**Tuning the mean nearest-neighbour distance of ZnO (zinc blende) by strain along [111] under uniaxial stress**

Using UPET 0.3.1 with PET-OMat-S, runs at several values of the strain along [111] under uniaxial stress are made until the mean nearest-neighbour distance of ZnO (zinc blende) is within 0.001 Å of 1.998 Å. Runs are available only at the following settings: -3, -1.5, 0, +1.5 and +3 %.

The first run, at 0 %, gives 2.004 Å. The value so far is too high. Since stretching a crystal usually moves its atoms apart, the next setting to try is -3 %, and it gives 1.993 Å. From a straight line through the two latest results, the target should be reached at roughly -1.6 %. At -1.5 %, the nearest setting available, the result is 1.998 Å. That is within the tolerance, so the search ends here.